## Adjustment of the biaxial strain in the (11-20) plane to reach a chosen density for Al2In3P5 (R3m)

Target: a density of 3.99 g/cm³ for Al2In3P5 (R3m), within 0.01 g/cm³. The setting varied is biaxial strain in the (11-20) plane, and each run is carried out with PBEsol in VASP 6.6.1. Only the settings -3, -2, -1 and 0 % are available for runs in this workflow.

The first run, at 0 %, gives 3.94 g/cm³. At this point the result is too low. It is known that stretching a crystal usually lowers its density, so the search moves to -2 %, obtaining 4.04 g/cm³. A straight line through the last two runs reaches the target at about -1.0 %. The nearest available setting is -1 %, which gives 3.99 g/cm³. The result is close enough to 3.99 g/cm³, and the search stops here after three runs.